At which biaxial strain in the (001) plane does the density of GeSnPb6 (P-42m) reach 7.314 g/cm³, within 0.005 g/cm³? We answered this with calculations using PBE in the unnamed code. Calculations are available only at -0.75, 0, +0.75 and +1.5 %, so the answer is limited to these settings.

A first calculation at 0 % yields 7.382 g/cm³. So far the result is too high. Because stretching a crystal usually lowers its density, the search continued with +1.5 % and obtained 7.313 g/cm³. This lies within the tolerance around the target of 7.314 g/cm³, so the search ends after two runs. Between the runs, an interpolation places the exact value of 7.314 g/cm³ at roughly +1.478 %.